The maximum atomic spin moment of MnN (I4/mmm) should come to 2.671 μB, within 0.010 μB. I search over the biaxial strain in the (100) plane, with LDA in VASP. The structures were relaxed beforehand with PBEsol. I can only run the calculation at -2, -1, 0, +1 and +2 %.

I start at 0 %. It gives 2.637 μB. That is below the target. I cannot yet tell the direction, so I run -1 % as well. Result: 2.562 μB. Wrong direction. I go to the other side, +2 %. It gives 2.769 μB. Drawing a straight line through the last two results, I expect the target at about +0.6 %. At +1 %, the nearest setting, the result is 2.706 μB. No setting meets the tolerance. The target lies between the results of 0 % and +1 %, but neither is close enough. The closer one is 0 %, with 2.637 μB. A straight line between the two results reaches 2.671 μB at about +0.5 %.

Below are all runs, in the order in which I ran them.

| strain (%) | max. spin moment of an atom (μB) |
|---|---|
| 0 | 2.637 |
| -1 | 2.562 |
| 2 | 2.769 |
| 1 | 2.706 |